## Screening of crystals of space group R-3m for a prescribed minimum direct gap

The minimum direct gap is calculated with r2SCAN in VASP for one candidate at a time, until one of 8 crystals of space group R-3m gives 6.6 eV within 0.1 eV. Values of formation energy already calculated for the candidates are collected in the following table.

| candidate | formation energy (eV/atom) |
|---|---|
| CdHgO2 | -0.84 |
| Si7Ge | 0.01 |
| Cs4HgP2 | -0.48 |
| CsLaSe2 | -2.10 |
| Zn2AlGa3O8 | -2.26 |
| NaAsF4 | -2.32 |
| LiScF4 | -3.80 |
| InAgO2 | -1.27 |

Among crystals of space group R-3m, a higher formation energy has mostly been found together with a smaller minimum direct gap in earlier calculations, and the search is guided accordingly.

For Si7Ge, the first candidate, the minimum direct gap comes out as 1.4 eV.

The result is too low. LiScF4, whose formation energy is lower at -3.80 eV/atom, follows and gives 6.6 eV.

The search among the crystals ends here, since this one fulfils the condition.